Among 11 crystals of space group P-3m1, I looked for one with a mean nearest-neighbour distance of 2.12 Å within 0.03 Å, calculating the mean nearest-neighbour distance with PBE in VASP for one candidate at a time. For all candidates the mean atomic mass is available beforehand. I list it in the following table.

```
candidate,mean atomic mass (u)
NaLiFe4O6,29.1
YNbTe2,109.3
Ba3Nb2PbO9,63.3
La3Al2GaO9,45.6
Ba2SrHf3O9,69.4
Al3CoRh2,57.6
WMoC2,76.0
AgAu5Sn6,150.4
NaLiTa2O4,57.0
Ge2PbTe3,122.5
Mn3Co2Ni,56.9
```

Within crystals of space group P-3m1, earlier calculations show that the mean nearest-neighbour distance mostly rises together with the mean atomic mass, such that a higher mean atomic mass means a larger mean nearest-neighbour distance. The search followed this trend. The first candidate was WMoC2, for which I obtained a mean nearest-neighbour distance of 2.21 Å. The result lies above the target, which calls for a lower mean atomic mass. I took Ba2SrHf3O9, at 69.4 u, and its calculation gave 2.26 Å. The calculation for Ba2SrHf3O9 departs from the rule of thumb, moving away from the target. Other factors besides the mean atomic mass evidently play a role. I proceeded with the search. Since the result is above the target, the next candidate was Mn3Co2Ni, with a lower mean atomic mass of 56.9 u. This gave 2.49 Å. With Mn3Co2Ni, the value went the wrong way, despite the rule of thumb. I conclude that the mean atomic mass is not all that counts, and I continued with the remaining candidates. Since the result is above the target, the next candidate was NaLiFe4O6, with a lower mean atomic mass of 29.1 u. This gave 2.11 Å. This agrees with 2.12 Å within the tolerance, so no further candidates needed to be examined.